The question is which share of Te replaced by S brings the lattice parameter a of VMo3Te8 (Pm) to 6.0155 Å, within 0.0100 Å. Calculations with r2SCAN+D3(BJ) in the unnamed code answer it. The available settings are 0, 37.5, 50, 75 and 100 %. No others can be run.

The search starts at 0 %. The result is 6.3627 Å. The first setting lay at the edge of the range. The resulting value was too high. The search could only continue in one direction. It continued with 50 %. The value there is 5.9931 Å. The target lies between the results at 0 % and 50 %. The next run is at 37.5 %, between the two. It gives 6.0223 Å. The result lies within the tolerance. No further runs are needed.